# Screening films that contain nitrogen for a target ionisation energy

Which of 12 films that contain nitrogen has an ionisation energy of 5.0 eV, to within 0.1 eV? The ionisation energy is calculated with PBEsol in the unnamed code, one candidate at a time.

We begin with the band gap of each candidate, known from previous calculations and set out below.

| candidate | crystal structure | film | band gap (eV) |
|---|---|---|---|
| Sc5Al5In10Sb4N16(010) | – | 8 Å, Sb at the surface | 0.92 |
| SrN6(010) | Fddd | 11.5 Å | 3.41 |
| SiGeN2O(100) | P2_1 | 14.4 Å | 3.01 |
| MgGeN2(11-20) | P3m1 | 9.6 Å | 0.84 |
| Al3InN4(11-20) | P3m1 | 6.4 Å | 1.52 |
| GaIn3N4(11-20) | R3m | 6.9 Å | 0.72 |
| MgSiN2(11-20) | P3m1 | 10.8 Å | 1.66 |
| YSc2InN4(100) | I-4m2 | 9.3 Å | 0.99 |
| GaAlN2(11-20) | R3m | 9.4 Å | 2.04 |
| In4As2PN(11-20) | R3m | 10.2 Å | 0.40 |
| AlGa2N3(110) | – | 10 Å, Al at the surface | 1.77 |
| AlGaAsN(11-20) | P3m1 | 7.0 Å | 0.92 |

We are guided by earlier results for films that contain nitrogen: within this group, a larger band gap mostly goes with a higher ionisation energy.

Starting with Sc5Al5In10Sb4N16(010), the calculation gives 5.3 eV. Since the value is too high, we choose In4As2PN(11-20), with a smaller band gap of 0.40 eV, and obtain 5.0 eV. This crystal is therefore the one we wanted, found after two runs.